**Search over share of Ge replaced by Si for a target mean nearest-neighbour distance of Ge3N4 (Fd-3m)**

For Ge3N4 (Fd-3m), the question was at which share of Ge replaced by Si its mean nearest-neighbour distance would equal 1.9273 Å, within 0.0060 Å. It was answered with PBEsol calculations run in Quantum ESPRESSO. Only 0, 33.3, 66.7, 83.3 and 100 % were available as settings for the runs.

The search began at 83.3 %, which gave 1.8172 Å. The value fell short of the target, and one run alone gave no direction. A run at 33.3 % followed and gave 1.8534 Å.

The step had been in the right direction but too short. A run at 0 %, further along, gave 1.9253 Å. That value was close enough to 1.9273 Å, and the search stopped there, having taken three runs.